My aim was to find the share of Pb replaced by Sn for which the Young's modulus of LaPb3 (Cu3Au type) comes to 75 GPa with an accuracy of 1 GPa. I did this with PBEsol in VASP. Only 0, 33.3, 66.7 and 100 % could be used as settings in my runs.

I began with a run at 100 %, which gave 84 GPa. Since I had started at one end of the range and the result was too high, I could only move in one direction. I chose 66.7 % next, and it gave 75 GPa. Since this lies within the tolerance, I took it as the final result and stopped.